## Tuning the uniaxial stress of SiO2 (C222_1) by strain along [100] under uniaxial stress

Target: uniaxial stress of SiO2 (C222_1) at -0.311 GPa ± 0.060 GPa. Variable: strain along [100] under uniaxial stress. Method PBE, program Quantum ESPRESSO. Runs are available only at -1, -0.5, +0.5 and +1 %.

Initial setting +1 %, result 0.508 GPa. The result is too high, and more stretching needs more tensile stress. That points to -0.5 %, which was run next and gives -0.351 GPa. The result is close enough to -0.311 GPa. Search ends.